### Finding the isotropic strain that gives IrO2 (rutile) a target volume per atom

The target here is a volume per atom of 10.9 Å³ for IrO2 (rutile), accepted within 0.1 Å³. Runs at different values of the isotropic strain are calculated with r2SCAN in the unnamed plane-wave code until one meets it. Calculations are possible at -5.6, -0.58, 0 and +1.02 %. Settings in between these values are not covered.

The search starts at 0 %, where the result is 10.6 Å³.

So far the value is too low. It is known that a stretched lattice has more volume per atom, and this points to +1.02 % as the next setting. The run there returns 10.9 Å³. The search is complete after two runs, because this value is within the tolerance.